**Crystals that contain yttrium: screening for a target effective electron mass**

This entry records a search among 13 crystals that contain yttrium for one with an effective electron mass of 0.304 mₑ, to within 0.010 mₑ. Candidates are calculated one after another using r2SCAN in the unnamed plane-wave code. The band gap of each candidate is known from earlier calculations and is listed below.

\begin{tabular}{lrr}
\hline
candidate & structure & band gap (eV) \\
\hline
YAlIn2O6 & R3 & 3.21 \\
YSc7In4N12 & I4mm & 0.77 \\
LaY4N5 & R-3m & 0.54 \\
Y2ScInN4 & Cm & 1.36 \\
Y3AlN4 & Pm & 2.21 \\
YScSi2O7 & C2/c & 5.02 \\
LuYAl6O12 & P1 & 4.76 \\
YAlSi2O7 & C2 & 5.62 \\
YAl4N5 & C2/m & 2.29 \\
Y4S3O3 & P2/m & 1.17 \\
YSc2Ga2InN6 & Cm & 1.78 \\
YSc3InN5 & I4mm & 0.57 \\
YAl2BiO6 & R32 & 3.17 \\
\hline
\end{tabular}

Previous results for crystals that contain yttrium point to a common tendency, namely that a larger band gap mostly accompanies a larger effective electron mass. This informs the choice.

The search began with Y4S3O3. Its effective electron mass came out as 0.482 mₑ. The result exceeds the target. The next candidate is therefore YSc7In4N12, whose band gap is smaller at 0.77 eV. Its result was 0.301 mₑ. This identifies the crystal in question, and no further candidates were examined.